This section determines, by calculation with rev-vdW-DF2 in VASP 6.6.1, the share of Te replaced by Se that gives Sb2Te3 (R-3m) a lattice parameter a of 7.169 Å to within 0.020 Å. At settings other than 0, 33.3, 66.7, 83.3 and 100 %, no runs could be done.

Starting at 0 %, one obtains 7.485 Å.
The value from the first run is too high, and that run used the extreme setting. Accordingly, the search continues on the one remaining side with 33.3 %, which gives 7.296 Å.
A linear estimate from the last two results places the target near 56 %. The run is made at 66.7 %, the closest available setting, and yields 7.161 Å.
This lies within the tolerance, and the search ends after three runs.